For HfTiO4 (Pmn2_1), the pressure is sought at which the mean nearest-neighbour distance equals 1.988 Å to within 0.002 Å. Each run uses PBE in VASP. The available settings are limited to 0, 5, 10 and 20 GPa.

A first calculation at 0 GPa gives 2.003 Å.

The value so far is too high. Since pressure usually brings the atoms closer together, the next setting is 5 GPa, which gives 1.989 Å.

The result lies within the tolerance, so the search stops here.